**CaOsSeO2 (P4/mmm) and pressure: a step-by-step search for a wanted volume per atom**

Our question is at what pressure the volume per atom of CaOsSeO2 (P4/mmm) reaches 16.00 Å³, allowing a tolerance of 0.08 Å³. To answer it, we run calculations with PBE in SIESTA. Only 0, 3, 6, 9 and 12 GPa are available as settings for the runs, and any answer must be chosen from among them.

At 0 GPa, the starting point of the search, the result is 16.89 Å³. Since the result so far is too high and since pressure lowers the volume per atom, the sensible next step is 3 GPa. Running it gives 16.42 Å³.

A linear estimate from the last two runs points to roughly 5.7 GPa. The nearest setting we can use is 6 GPa, which gives 16.01 Å³. With 16.01 Å³ at 6 GPa, we have reached the target of 16.00 Å³. The search took three runs.